Search over pressure for AlS (P6_3/mmc). Goal: band gap 1.43 eV ± 0.02 eV. Each run uses optPBE-vdW in VASP. The available settings are limited to 0, 1.5, 3 and 6 GPa.

Starting at 0 GPa, the calculation gives 1.72 eV. Run one sat at the edge of the available settings and came out too high. With one side left to search, 1.5 GPa is next. Result: 1.55 eV. The last two runs, joined by a straight line, put the target near 2.6 GPa. The run at 3 GPa, the closest setting available, gives 1.43 eV. This is within tolerance. The search ends.